Which of 14 crystals that contain molybdenum reaches a volume per atom of 10.9 Å³, within 0.2 Å³? To answer this, I computed the volume per atom of one candidate at a time with PET-OMat-S in UPET. For all candidates the mean atomic mass is available beforehand. I list it in the following table.

```
candidate  structure  mean atomic mass (u)
CrWMo2O12         P1                 38.73
AlW3Mo2N6         Cm                 71.20
Ir9Mo          P-6m2                182.59
PtMo            Pmma                145.52
NbWMo           I4mm                124.23
ReMo2           Fmmm                126.04
VCo2MoSb4      P-6m2                 93.97
ZrMo2CN2      I4/mmm                 53.86
TiCo6Mo        P-6m2                 62.18
Co4WMo         F-43m                 85.92
IrMoO4        P2_1/c                 58.69
TaWMo3            Cm                130.53
Co2WMo          Cmmm                 99.41
Hf2NbMoO8       Amm2                 56.15
```

For crystals that contain molybdenum, previous results indicate that the volume per atom is mostly larger when the mean atomic mass is higher. This guided my selection. My first calculation was for TiCo6Mo, giving 11.5 Å³. The value exceeds the target. I therefore chose a candidate with a lower mean atomic mass, namely ZrMo2CN2 (53.86 u), and obtained 11.0 Å³. The crystal thus meets the criterion, and the search was complete after two runs.